Calculations with PBE in GPAW are used to find the strain along [001] under uniaxial stress that gives TiSi (Cmmm) a volume per atom of 14.588 Å³, with a tolerance of 0.004 Å³. Runs are available at -3.6, -2.4, -1.2 and 0 % and at no intermediate or further settings.

A first run at 0 % results in 14.644 Å³. Because stretching a crystal usually gives it more volume, a value that is too high indicates which side to search. The next setting was -1.2 %, and the result was 14.614 Å³. Drawing a straight line through the last two points puts the target near -2.2 %. The run at -2.4 %, the nearest available setting, gives 14.586 Å³. The result is within the tolerance, which ends the search. In total, three runs were needed.

All runs described above are summarised in the following table in chronological order.

| strain (%) | volume per atom (Å³) |
|---|---|
| 0 | 14.644 |
| -1.2 | 14.614 |
| -2.4 | 14.586 |